The aim is to find, among 11 crystals that contain phosphorus, one with a density of 5.2 g/cm³ within 0.1 g/cm³. Candidates are calculated one by one using CHGNet 0.3.0 in the chgnet package.

The table below gives the known mean atomic mass of every candidate.

```
candidate	structure	mean atomic mass (u)
In2AsP	P-4m2	83.9
GaInP2	P-4m2	61.6
AlBP2	P-4m2	24.9
Ga2In2SbAs2P	C2	84.0
AlBP2	Pm	24.9
AlP	zinc blende	29.0
Ga2AsP	R3m	61.3
AlGa2P3	I-4m2	43.2
AlGa2SbP2	Imm2	58.4
NbP	WC type	61.9
In2SbP	R3m	95.6
```

Among crystals that contain phosphorus, a higher mean atomic mass has mostly gone with a higher density in earlier results. The search uses this to decide which candidate to try.

For the first candidate, AlP, the result is 2.3 g/cm³. Since the value is too low, Ga2In2SbAs2P is tried next because of its higher mean atomic mass of 84.0 u. Its result is 5.2 g/cm³. This crystal meets the target of 5.2 g/cm³, which concludes the search after two runs.